Finding the strain along [100] under uniaxial stress that gives SrZn2N2 (P2/m) the wanted transverse strain

To find out at which strain along [100] under uniaxial stress the transverse strain of SrZn2N2 (P2/m) equals -0.311 % within 0.040 %, a series of PET-MAD-S 1.6 runs was made in UPET. Keep in mind that results exist only at -1.6, -0.8, +0.8 and +1.6 %.

Starting at +1.6 %, we get -0.382 %. The value so far is too low. Since a crystal that is stretched in one direction usually shrinks across it, the next setting to try is +0.8 %, which gives -0.192 %. Between the neighbouring settings +0.8 % and +1.6 % the result passes the target of -0.311 %, but both miss it by more than the tolerance. So no setting fits. The closest one is +1.6 %, with -0.382 %, and a straight line between the two results crosses the target at about +1.30 %.